This search looks for the biaxial strain in the (001) plane at which the strain normal to the plane of ScN (rock salt) hits -0.780 % to within 0.200 %, using PBE as implemented in VASP 6.6.1. Only -3, -1.5, +1.5 and +3 % are available as settings for a run.

Starting point: -3 %, which gives 1.742 %. Our last value was too high, and since a crystal that is stretched in a plane usually gets thinner across it, we know where to look next. The run at +1.5 % gives -0.792 %. That is close enough to -0.780 % to count, so the search ends after two runs. By interpolation between the runs, -0.780 % exactly corresponds to about +1.48 %.